# Which biaxial strain in the (001) plane sets the in-plane stress of InPt5P (P4/mmm) to a given value

For InPt5P (P4/mmm), I searched for the biaxial strain in the (001) plane that gives an in-plane stress of -6.00 GPa within 0.60 GPa, using PBEsol in VASP. Only -1.5, -0.75, +0.75 and +1.5 % can be run, and nothing in between.

The initial calculation at -0.75 % gives -3.08 GPa. The last value is too high, and more stretching needs more tensile stress. The next setting is therefore -1.5 %, with a result of -6.36 GPa. That is within the tolerance of the target, so the search stops here after two runs.